The task is to find the share of W replaced by Mo that brings the lattice parameter a of WN (WC type) to 2.8611 Å, within 0.0005 Å. Calculations with r2SCAN+SOC in the unnamed code answer it. At present the workflow accepts just the settings 0, 25, 50, 75 and 100 %.

The first result is 2.8595 Å, at 50 %. Since the value is too low and one point gives no direction, we make a second run at 100 %. It yields 2.8614 Å. This falls within the tolerance, which completes the search in two runs. An interpolation between the runs puts the exact value of 2.8611 Å at about 92.1 %.